We have 9 crystals of space group Pm. We want one whose minimum direct gap is 0.57 eV, give or take 0.07 eV. Candidates are calculated one by one with PBEsol in CP2K 2026.2.

From earlier calculations we have the formation energy of all candidates. The table lists them.

```json
[
  {"candidate": "HfTi3O8", "formation energy (eV/atom)": -3.17},
  {"candidate": "Hg2Pb6Se5S3", "formation energy (eV/atom)": -0.44},
  {"candidate": "Sn2CN4", "formation energy (eV/atom)": 0.71},
  {"candidate": "BaCa7Zn4S12", "formation energy (eV/atom)": -1.68},
  {"candidate": "TaNbO5", "formation energy (eV/atom)": -2.82},
  {"candidate": "Zr2SiN4", "formation energy (eV/atom)": -1.22},
  {"candidate": "SiC2N4", "formation energy (eV/atom)": 0.13},
  {"candidate": "ZrWO5", "formation energy (eV/atom)": -2.69},
  {"candidate": "GeSn2N4", "formation energy (eV/atom)": 0.23}
]
```

For crystals of space group Pm, earlier results link formation energy and minimum direct gap. Where the formation energy is higher, the minimum direct gap is mostly smaller. That steers the search.

First up is TaNbO5, with a result of 2.49 eV.

The result is above the target. We move to SiC2N4, with a higher formation energy of 0.13 eV/atom. Its result is 2.26 eV.

A higher formation energy should bring the value down. So we try Sn2CN4, at 0.71 eV/atom. The result is 0.27 eV.

A straight line through the last two results puts the target at a formation energy of about 0.62 eV/atom. Of the candidates left, GeSn2N4 comes nearest, at 0.23 eV/atom, and it gave 0.62 eV.

That is the crystal we wanted. It took four runs.